**Screening of crystals of space group R3m for a target volume per atom**

Sought: a crystal, out of 12 crystals of space group R3m, whose volume per atom is within 0.800 Å³ of 31.718 Å³. Method: PET-OMAD-S. Program: UPET. One candidate per run. Candidates and their known mean atomic mass:

| candidate | mean atomic mass (u) |
|---|---|
| Nb2Si3C5 | 33.0 |
| In5Sb2P3 | 91.1 |
| ZnBeSe2 | 58.1 |
| ZnHg4Te4Se | 145.7 |
| GeSn3 | 107.2 |
| Hg2AsI | 150.8 |
| ZnInPTe | 84.7 |
| Ga3In2As4P | 76.9 |
| Li2Ag | 40.6 |
| Si3GeC4 | 25.6 |
| CaSnPN | 50.9 |
| Tl3SbSe3 | 138.8 |

Trend for crystals of space group R3m from earlier results: higher mean atomic mass, mostly larger volume per atom. The search follows this trend.

The search begins with ZnBeSe2, for which the calculated volume per atom is 19.599 Å³.

Since the result falls short of the target, the search turns to GeSn3, whose mean atomic mass is higher, at 107.2 u. Its result is 31.678 Å³.

With a deviation from 31.718 Å³ inside the tolerance, this crystal is the one sought.